**Matching a required electron affinity within single layers that contain sulfur**

Among 12 single layers that contain sulfur, one with an electron affinity of 4.52 eV, within 0.05 eV, is sought. Calculations use LAK in VASP 6.6.1, one candidate per run. Structural relaxation was done separately, with PBE+D3(BJ), prior to these calculations.

Candidate band gaps from earlier calculations are tabulated below.

```
candidate	band gap (eV)
InS	2.60
TiSn4S10	1.24
MoS2	1.95
PtS2	2.21
HfSeS	1.27
ZrHfSe2S2	1.11
HfS2	1.82
In2SeS	2.26
ZrHf2S6	1.73
WS2	2.14
WMoS4	1.97
SnS2	2.26
```

The choice of candidate follows a trend seen in earlier results for single layers that contain sulfur. There, a larger band gap mostly comes with a smaller electron affinity. The first candidate is HfSeS, with an electron affinity of 4.86 eV. Since the value exceeds the target, HfS2 is chosen next for its larger band gap of 1.82 eV. Result: 5.01 eV. The value for HfS2 is further from the target than before, which the rule of thumb does not predict. Other factors besides the band gap apply, and the search proceeds. To bring the value down, a crystal with a larger band gap is taken: PtS2, at 2.21 eV. Its result is 4.54 eV. This crystal satisfies the requirement, so no further candidates are checked. Total: three runs.